# Tuning ZrHfO4 (P-4m2) to a chosen density by varying the biaxial strain in the (001) plane

The question here is at which biaxial strain in the (001) plane the density of ZrHfO4 (P-4m2) reaches 8.38 g/cm³, within 0.02 g/cm³. We answer it with PBE calculations in CP2K 2026.2. Runs can be done at -1.5, -0.75, 0, +0.75 and +1.5 %, but not at any setting in between or beyond.

The first run, at 0 %, gives 8.18 g/cm³. The current result is too low. Given that stretching a crystal usually lowers its density, the setting −1.5 % is the sensible next step, and it yields 8.37 g/cm³. That meets the target of 8.38 g/cm³. The search is complete after two runs.